### Search among crystals that contain barium for a given formation energy

Task: find, among 9 crystals that contain barium, a crystal whose formation energy is -2.307 eV/atom (tolerance 0.090 eV/atom). Method: PBEsol, program: VASP, one candidate per run.

The following table lists the mean nearest-neighbour distance of each candidate, known from earlier calculations.

```
candidate	structure	mean nearest-neighbour distance (Å)
BaNbNO2	P4mm	2.11
BaMg4	I4/mmm	3.16
BaSrNbBiO6	I-4	2.16
BaNiS2	P4/nmm	2.48
BaLi2MgP2O8	P-3m1	1.71
Ba4Pd8Sb4PN3	I4mm	2.49
BaSnO3	cubic perovskite	2.23
BaCaCoWO6	F-43m	2.11
Ba4CoCuHg2O8	I4/mmm	2.14
```

Earlier results for crystals that contain barium show that those with a larger mean nearest-neighbour distance mostly have a higher formation energy. This guides the choice of the next candidate.

First candidate: BaMg4, with 0.018 eV/atom. To lower the result, BaSnO3 is taken next, with a smaller mean nearest-neighbour distance of 2.23 Å. It gives -2.311 eV/atom. The result is within the tolerance, so this is the crystal that was looked for.